Here it is shown how the pressure can be found at which the volume per atom of Li5BrCl4 (I4/mmm) equals 14.00 Å³ to within 0.20 Å³. Each run is a calculation with PET-OMAD-S in UPET. Runs are restricted to a fixed set of settings, namely 0, 4, 8, 12 and 16 GPa.

First, the calculation is run at 0 GPa, giving 17.03 Å³. A value that is too high has been obtained. As pressure lowers the volume per atom, the next run is made at 8 GPa. This run yields 14.41 Å³.

The value has moved towards the target, but not far enough. So the setting is moved further in the same direction, to 12 GPa, where 13.66 Å³ is obtained. The target of 14.00 Å³ lies between the results for the neighbouring settings 8 GPa and 12 GPa, but neither result is within the tolerance. No setting meets the target. The closest is 12 GPa, with 13.66 Å³. A straight line between the two results reaches the target at about 10.2 GPa.